The question is which strain along [001] under uniaxial stress brings the density of InBN2 (P-4m2) to 6.358 g/cm³, with a tolerance of 0.005 g/cm³. It is answered with r2SCAN calculations in VASP. The available settings are limited to -1.5, 0, +1.5 and +3 %.

The search begins at -1.5 %, which gives 6.392 g/cm³. The value so far is too high. Since stretching a crystal usually lowers its density, the next setting is +1.5 %, which gives 6.326 g/cm³.

The linear estimate from the last two runs is about 0.0 %. The closest setting that can be run is 0 %, and it gives 6.361 g/cm³. This meets the target within the tolerance. The search ends after three runs.